This section searches for the pressure at which InTe (rock salt) has a lattice parameter a of 6.20 Å, within 0.01 Å. The runs use PET-OMat-S in UPET 0.3.1. Results are available for 0, 1, 2, 3 and 4 GPa, and nowhere in between.

A first calculation at 1 GPa yields 6.25 Å.

The value so far is too high. Since pressure usually shortens the lattice parameters, the next run uses 2 GPa, which gives 6.20 Å. With the target of 6.20 Å met within the tolerance, the search ends.